At what pressure does the minimum direct gap of YSc2InO6 (R32) reach 2.263 eV, to within 0.005 eV? We answer this with PBEsol calculations in VASP. Calculations are available only at 0, 4, 8 and 16 GPa, so the answer has to be one of these settings.

At 0 GPa, the starting point, the result is 2.165 eV. Starting from the end of the range gave a value that was too low. That leaves settings on one side only. With 8 GPa the result is 2.218 eV. From a straight line through the two latest points, the target should lie at roughly 14.8 GPa. A run at 16 GPa, the nearest setting to this, yields 2.260 eV. This lies within the tolerance, so 2.263 eV counts as reached after three runs in total.